At which share of Ti replaced by Zr does the heat capacity at 300 K of TiB2 (P6/mmm) reach 16.1 J/(K·mol of atoms), within 0.1 J/(K·mol of atoms)? Calculations with PET-OMAD-S in UPET 0.3.1 are used to find it. The choice of setting is restricted to 0, 33.3, 66.7 and 100 %.

At 100 %, the result is 16.7 J/(K·mol of atoms). Too high at the extreme setting, so the next run moves inward. At 66.7 % the result is 16.1 J/(K·mol of atoms). That meets the target of 16.1 J/(K·mol of atoms). Search complete.